Target: a minimum direct gap of 1.4 eV, tolerance 0.1 eV, among 13 crystals of space group Imm2. The calculations use PBEsol in Quantum ESPRESSO 7.5 and treat one candidate at a time.

The formation energy of each candidate is known from earlier calculations and appears below.

```
candidate	formation energy (eV/atom)
AlInCu2O4	-1.594
Zn2HgSe2S	-0.515
K2TiBr2Cl4	-1.778
GaIn4As2P3	-0.214
AlGa2In2P5	-0.341
Cd4HgTe5	-0.318
GaInBN3	-0.248
Si3Ge	0.022
Rb2TiBr2Cl4	-1.812
Zn6CdO7	-1.389
AlGa2P2N	-0.454
Cd3Pb5O8	-0.970
GaB2P3	-0.289
```

For crystals of space group Imm2, earlier results link a higher formation energy to a smaller minimum direct gap in most cases. The search uses this to pick candidates. The search begins with AlGa2In2P5, whose minimum direct gap is 1.2 eV. The result falls short of the target. We move to a lower formation energy and pick Zn2HgSe2S (−0.515 eV/atom), which gives 0.4 eV. Against the rule of thumb, Zn2HgSe2S lands further from the target. The formation energy is clearly not the only factor. Since the value is too low, we choose K2TiBr2Cl4, whose formation energy is lower at −1.778 eV/atom. Its result is 1.5 eV. The value falls within the tolerance, which makes this the crystal the search looks for.